Adjusting strain along [110] under uniaxial stress to reach a target band gap in Sr2TiSnO6 (I4/m)

The aim is to find the strain along [110] under uniaxial stress at which the band gap of Sr2TiSnO6 (I4/m) reaches 2.888 eV, within 0.006 eV, using vdW-DF-C09 calculations in SIESTA. We can run the calculations at 0, +1, +2 and +3 %, and at no other settings.

The first run, at +1 %, gives 2.846 eV. The result lies below the target. To find out which way to move, a second run is made at +2 %, giving 2.806 eV. Using a straight line through the two latest results gives about 0.0 %, and the run at 0 %, the nearest setting, gives 2.885 eV. Being within the tolerance, this result concludes the search.